# Search over share of Si replaced by Sn for a target lattice parameter c in Si3Ge (R3m)

The search described below seeks the share of Si replaced by Sn at which Si3Ge (R3m) has a lattice parameter c of 20.94 Å, within 0.20 Å, with every run done with PET-OMAD-S in UPET. Runs are available at 0, 16.7, 50, 83.3 and 100 % and at no other settings, which means the setting in question can only be one of these.

At 100 %, the first value obtained is 21.98 Å. The first run sat at one end of the available settings, and its value came out too high. That left settings on one side only, so the search moved to 50 %, which gave 20.54 Å.

With the target enclosed by the runs at 50 % and 100 %, the calculation is repeated at 83.3 %, in between, yielding 21.55 Å. The search ended without a setting inside the tolerance. Between the neighbouring settings 50 % and 83.3 %, the results bracket 20.94 Å, yet both miss it by too much. The closest is 50 % with 20.54 Å, while linear interpolation places the target near 63 %.